# Finding the biaxial strain in the (0001) plane that gives Ge3N4 (P31c) a chosen minimum direct gap

For Ge3N4 (P31c), the question is which biaxial strain in the (0001) plane gives a minimum direct gap of 2.606 eV within 0.060 eV. It is answered with mBJ calculations, run in VASP 6.6.1. All structures used here had first been relaxed with LDA. For this question the available settings are 0, +1.5, +3 and +4.5 %. No other values can be computed.

A first run is made at 0 %. It gives 3.882 eV. The search began at the edge of the available settings, where the result came out too high. This leaves one direction open, and the run with +1.5 % gives 3.511 eV. Following a straight line through the last two runs, the target lies near +5.2 %. The next run uses +4.5 %, the nearest setting, and gives 2.612 eV. The result lies within the tolerance, and the search stops here.

The runs described so far are gathered below, listed in the order in which they were performed.

| strain (%) | minimum direct gap (eV) |
|---|---|
| 0 | 3.882 |
| 1.5 | 3.511 |
| 4.5 | 2.612 |